To find the pressure that brings the lattice parameter a of WMoO6 (P4/mmm) to 3.7676 Å (within 0.0020 Å), I ran a series of LDA calculations in VASP 6.6.1. The only settings I can do runs at are 0, 2.5, 5 and 7.5 GPa.

My first run was at 0 GPa, which gives 3.7807 Å.

At this point the value is too high. Since pressure usually shortens the lattice parameters, I moved to 5 GPa, which gave 3.7565 Å.

Fitting a straight line to the last two points puts the target near 2.7 GPa, so I ran the closest available setting, 2.5 GPa, and got 3.7683 Å.

That is within the tolerance, so I stopped there.